To find the pressure at which Cs2TiBr3Cl3 (R3m) has a mean nearest-neighbour distance of 2.69 Å (within 0.01 Å), I ran PBE calculations in SIESTA. Calculations can only be done at 0, 1.5, 3 and 4.5 GPa.

At 4.5 GPa, the first calculation gives 2.65 Å. So far the value is too low. The next setting follows from the fact that pressure usually brings the atoms closer together, which points to 3 GPa. Its result is 2.67 Å. Drawing a straight line through the last two results gives roughly 1.5 GPa. The next run is at 1.5 GPa, the nearest available setting, and gives 2.69 Å. With this result inside the tolerance, the search is complete after three runs.